Using VASP 6.6.1 with rSCAN, we calculate the effective hole mass of 11 crystals of four elements, one at a time, looking for a value of 1.41 mₑ within 0.07 mₑ. Before these calculations, all structures were relaxed using PBEsol. For each candidate the minimum direct gap is known from earlier work, and the values are shown below.

| candidate | structure | minimum direct gap (eV) |
|---|---|---|
| ScAl2BiO6 | P-3m1 | 2.9 |
| LaYAl2O6 | Fm-3m | 3.6 |
| Zr2HfSiO8 | Pmmm | 2.2 |
| HfTiPb2O6 | P4mm | 3.2 |
| SiGe2SnO8 | Pm | 2.4 |
| MgCdSn2O6 | R3 | 2.4 |
| YScAl2O6 | Fm-3m | 2.1 |
| AlGa2Sb2P | I-4m2 | 0.9 |
| Be2Cd4Se3S3 | P3m1 | 1.5 |
| AgBi2S3Br | P2_1/m | 1.6 |
| TiSnPb2O6 | P4/mmm | 2.2 |

In earlier results for crystals of four elements, crystals with a larger minimum direct gap have usually had a larger effective hole mass. The search makes use of this trend.

1. First, Be2Cd4Se3S3 is calculated, giving an effective hole mass of 0.49 mₑ.
2. The value lies below the target, and the next choice is therefore SiGe2SnO8, with a larger minimum direct gap of 2.4 eV. Its result is 1.38 mₑ.

As this falls within the tolerance, the search ends with this crystal, after two runs in total.